Biaxial strain in the (110) plane and the in-plane stress of HfTi2Si2 (I4/mmm)

The task is to find the biaxial strain in the (110) plane at which HfTi2Si2 (I4/mmm) has an in-plane stress of 5.5 GPa, to within 0.6 GPa. Calculations with PET-OMat-S, run in UPET, are used for this. For this question, the available settings are -2.4, -1.2, +1.2 and +2.4 % only.

We begin at −1.2 %, which yields −3.3 GPa. The current value is too low, and more stretching needs more tensile stress. Accordingly, +1.2 % is chosen next. It gives 3.2 GPa. A straight line through the last two runs reaches the target at about +2.0 %. The nearest available setting is +2.4 %, which gives 5.8 GPa. The result lies within the tolerance of the target value, and the search stops after three runs.